We want to find, among 15 crystals of space group I-4m2 that contain selenium, one with a band gap of 2.0 eV (within 0.1 eV). Each candidate is calculated in turn using PBEsol in VASP.

The table below lists the formation energy of each candidate, as known from earlier calculations.

| candidate | formation energy (eV/atom) |
|---|---|
| MgCd4Se5 | −0.69 |
| SnBi2Se4 | −0.31 |
| Mg4CdSe5 | −1.08 |
| MgCd4Te3Se2 | −0.57 |
| MgZn2Se2S | −0.87 |
| Cd5Te4Se | −0.41 |
| ScInGeSe4 | −0.74 |
| Pb5TeSe4 | −0.24 |
| Cd5Se2S3 | −0.59 |
| Zn7Se2S5 | −0.76 |
| Cd3TeSe2 | −0.49 |
| SnSeSN2 | 0.61 |
| Mg5Te3Se2 | −0.96 |
| Sc2AgAsSe2 | −0.89 |
| Hg3Te2Se | −0.15 |

Earlier results show that, for crystals of space group I-4m2 that contain selenium, those with a higher formation energy mostly have a smaller band gap. The choice of candidates follows this.

1. For the first calculation I took Sc2AgAsSe2. The result is 0.9 eV.
2. That falls short, so the next candidate is Mg4CdSe5, with a lower formation energy of −1.08 eV/atom. Its result is 1.9 eV.

That is within tolerance, so this crystal is the answer to the search.